Choosing the strain along [001] under uniaxial stress that gives Mn5NiGeSn (Amm2) a wanted volume per atom

We want the strain along [001] under uniaxial stress at which Mn5NiGeSn (Amm2) has a volume per atom of 13.268 Å³, give or take 0.004 Å³. To find it we run MACE-MPA-0 calculations with MACE 0.3.16. Now, runs can be done at -1.5, -1, -0.5 and 0 %, but not at any other setting.

The first run is at 0 %, and it comes out at 13.325 Å³. What we have so far is too high. Physics helps here: stretching a crystal usually gives it more volume. Following that, the next setting is -0.5 %, and it gives 13.295 Å³. Drawing a straight line through the last two points puts the target near -0.95 %, so we go to -1 %, the closest available setting, and get 13.265 Å³. That is close enough, and with three runs made the search is finished.